Locating a target minimum direct gap among crystals of space group R3m that contain sulfur

The search covers 10 crystals of space group R3m that contain sulfur, with a minimum direct gap of 1.411 eV, within 0.050 eV, as the aim. One candidate at a time is calculated with r2SCAN in VASP. Structural relaxation had been carried out separately, with PBEsol. The mean atomic mass of each candidate is already known and is listed below.

```
candidate    mean atomic mass (u)
Zn2TeS                      72.60
Zn3Pb2SeS4                  81.78
Zn3Hg2Se3S2                 89.84
MgCd3Te2S2                  85.11
YCuSO                       50.13
Cd3Hg2SeS4                  94.56
Cd4Te2SeS                  101.98
ZnHgSeS                     94.25
ZnSnSeS                     73.78
CdSnSeS                     85.54
```

The choice is guided by earlier results for crystals of space group R3m that contain sulfur, in which the minimum direct gap is mostly smaller where the mean atomic mass is higher. For Zn3Pb2SeS4, the first candidate, the minimum direct gap comes out as 1.482 eV. Too high. Moving to a higher mean atomic mass, the next candidate is CdSnSeS (85.54 u), which gives 1.438 eV. The result meets the target of 1.411 eV within the tolerance, so this is the crystal sought.